PBEsol calculations in Quantum ESPRESSO 7.5 are used to find the pressure at which the mean nearest-neighbour distance of CoSi2 (fluorite) equals 2.2774 Å to within 0.0020 Å. Runs are available at 0, 3, 6 and 12 GPa and at no other settings.

The search opens with a run at 0 GPa, which gives 2.2997 Å. The value obtained so far is too high. Since pressure usually brings the atoms closer together, the next run uses 6 GPa, which gives 2.2769 Å. With 2.2769 Å at 6 GPa, the target is met, and the search ends after two runs.